# Tuning the minimum direct gap of Si3Ge (P-4m2) by biaxial strain in the (100) plane

The question is which biaxial strain in the (100) plane brings the minimum direct gap of Si3Ge (P-4m2) to 0.68 eV, within 0.02 eV. Each run uses r2SCAN in VASP. Only the settings 0, +1.2, +2.4 and +3.6 % are available for runs.

The search starts at +3.6 % and gets 0.53 eV. The first run sat at the edge of the settings and fell short. Only one side is left to try. +2.4 % comes next and yields 0.64 eV. Not far enough yet. Continuing to 0 % gives 0.85 eV. One side of the target is at 0 %, the other at +2.4 %. The run at +1.2 %, between them, gives 0.76 eV. No available setting hits 0.68 eV. The results for the neighbours +1.2 % and +2.4 % bracket it without either falling within tolerance. The best is +2.4 % at 0.64 eV. Linear interpolation estimates about +2.0 %.